Search for the strain along [001] under uniaxial stress at which SrCu2O2 (I4_1/amd) reaches a given transverse strain

At which strain along [001] under uniaxial stress does the transverse strain of SrCu2O2 (I4_1/amd) reach -1.0 %, within 0.1 %? Calculations with optB86b-vdW in VASP answer this. Runs are possible only at -2, -1, +1 and +2 %.

Run 1 at -2 %: 1.1 %. The value is too high, and a crystal that is stretched in one direction usually shrinks across it. The next setting is therefore -1 %, with a result of 0.5 %. Since the last step fell short, the next run goes on to +2 % and gives -0.9 %. With this result inside the tolerance, the search for -1.0 % is complete.

All runs from the steps above are collected here in the order of execution.

| strain (%) | transverse strain (%) |
|---|---|
| -2 | 1.1 |
| -1 | 0.5 |
| 2 | -0.9 |